This search looks for the biaxial strain in the (11-20) plane at which the density of Zr4HfCN4 (R-3m) equals 7.96 g/cm³ within 0.02 g/cm³. Each run is a MACE-MPA-0 calculation in MACE 0.3.16. Calculations can be run at 0, +1, +2 and +3 %, but not at values in between or beyond these.

I start at +1 %, which gives 8.16 g/cm³. The value so far is too high. Since stretching a crystal usually lowers its density, I moved to +3 %, which gave 7.95 g/cm³. This result is close enough to the target of 7.96 g/cm³, and I end the search after two runs. By interpolation between runs, the setting for exactly 7.96 g/cm³ is about +2.90 %.